Which strain along [001] under uniaxial stress gives Pb3TeS2 (I4/mmm) the wanted volume per atom

This search finds the strain along [001] under uniaxial stress that gives Pb3TeS2 (I4/mmm) a volume per atom of 28.69 Å³, within 0.02 Å³. Each run is an r2SCAN+rVV10 calculation in the unnamed plane-wave code. No setting other than -1.5, -1, -0.5 and 0 % can be run.

At 0 %, the first run yields 29.07 Å³. The value so far is too high. Since stretching a crystal usually gives it more volume, the next run uses -0.5 %, which gives 28.94 Å³. A straight line through the two latest results meets the target near -1.46 %, so the next run uses -1.5 % and gives 28.70 Å³. This matches the target within the tolerance. The search ends here, after three runs.

The complete list of runs, in the sequence they were carried out, is given here.

```
strain (%),volume per atom (Å³)
0,29.07
-0.5,28.94
-1.5,28.70
```